**Looking through oxygen vacancies in crystals that contain oxygen for a set value of defect formation energy**

The question is which of 15 oxygen vacancies in crystals that contain oxygen has a defect formation energy of 3.941 eV, to within 0.200 eV. The defect formation energy is calculated for one candidate at a time with PBEsol in the unnamed plane-wave code. The maximum shift of a host atom of each candidate is known from earlier calculations:

\begin{tabular}{lrrr}
\hline
candidate & crystal structure & defect & max. shift of a host atom (Å) \\
\hline
VClO & – & O vacancy, sheet, cell of 23 atoms & 0.06 \\
K2TaNbO6 & Pmm2 & O vacancy (site 4 of 5), cell of 29 atoms & 0.21 \\
Ba3FeBi2O9 & P-3m1 & O vacancy (next to 2 Bi), cell of 29 atoms & 0.47 \\
BiFeO3 & R3c & O vacancy, cell of 39 atoms & 0.27 \\
SrCuO2 & Cmcm & O vacancy (6-fold site), cell of 31 atoms & 0.18 \\
NaLiNb2O6 & R3 & O vacancy (3-fold site), cell of 39 atoms & 0.20 \\
MgSb2O6 & P4\_2/mnm & O vacancy (site 2 of 2), cell of 35 atoms & 0.09 \\
LiGaMo2O8 & P-1 & O vacancy (site 4 of 8), cell of 23 atoms & 0.66 \\
Al2H2SO3 & – & O vacancy (site 3 of 3), sheet, cell of 31 atoms & 1.01 \\
CaCl2O4 & – & O vacancy, sheet, cell of 27 atoms & 0.60 \\
CdSnO3 & R32 & O vacancy (4-fold site), cell of 29 atoms & 0.41 \\
ScAlO3 & R3c & O vacancy, cell of 39 atoms & 0.05 \\
EuO & rock salt & O vacancy, cell of 31 atoms & 0.07 \\
FeCO3 & R-3c & O vacancy, cell of 29 atoms & 0.78 \\
BaSrTi2O6 & R3m & O vacancy (5-fold site), cell of 29 atoms & 0.25 \\
\hline
\end{tabular}

Among oxygen vacancies in crystals that contain oxygen, a larger maximum shift of a host atom has mostly gone with a lower defect formation energy in earlier results. The search uses this as a guide.

We begin with the O vacancy in Ba3FeBi2O9. Its defect formation energy is calculated as 1.549 eV. Since that is too low, the O vacancy in VClO is run next for its smaller maximum shift of a host atom (0.06 Å). It gives 4.990 eV. A straight line through the last two results puts the target at a maximum shift of a host atom of about 0.18 Å. Of those left, the O vacancy in SrCuO2 (0.18 Å) is nearest, and it gives 3.946 eV. This crystal is the one sought, and the search ends.